Calculations with PBEsol in Quantum ESPRESSO 7.5 were used to establish at which biaxial strain in the (0001) plane the elastic constant C12 of CaCN2 (R-3m) comes to 35.90 GPa, with a tolerance of 0.40 GPa. No settings other than -0.75, 0, +0.75 and +1.5 % are accessible in the calculations.

The first run, at -0.75 %, gave 41.30 GPa. The first run was made at the extreme end of the available settings, and its result was too high. Only settings on one side therefore remain, and +0.75 % was taken next. It gave 35.72 GPa. The target of 35.90 GPa is thereby met within the tolerance, and the search was stopped. An exact value of 35.90 GPa would be expected at approximately +0.702 %, by interpolation between the runs.